I search 15 crystals that contain bismuth for an elastic constant C11 of 255 GPa, allowing 9 GPa. One candidate at a time, I compute the elastic constant C11 with SevenNet-0 in SevenNet.

The table below shows the formation energy for every candidate, taken from earlier calculations.

```
candidate              formation energy (eV/atom)
NaBiTe2 (R-3m)                            −0.5773
InAuBi (P4/nmm)                           −0.1431
RbLi2BiI6 (Fm-3m)                         −0.7595
InBi2 (P6/mmm)                             0.0127
MgHgBi (P4/nmm)                           −0.1090
InCo4Bi (P-6m2)                            0.3424
Hg2BiI (P3m1)                             −0.0742
K2NbBiO6 (P4/mmm)                         −1.7800
LuPtBi (P4_2/mmc)                         −0.8306
RbNa2BiI6 (Fm-3m)                         −0.8864
GaIn2BiSe6 (R3)                           −0.3847
LiGe2BiO6 (P4/mmm)                        −1.4697
Mg3Bi2 (P-3m1)                            −0.1814
LiMgBi (half-Heusler)                     −0.2366
Sc2PdPtBi2 (R3m)                          −0.8953
```

I choose using a trend from earlier results for crystals that contain bismuth: where the formation energy is higher, the elastic constant C11 is mostly lower.

For RbNa2BiI6, my first candidate, I obtain 42 GPa. The result is below the target. Next I try K2NbBiO6, whose formation energy is lower (−1.7800 eV/atom), and obtain 260 GPa. That matches the target of 255 GPa within the tolerance, so I stop here.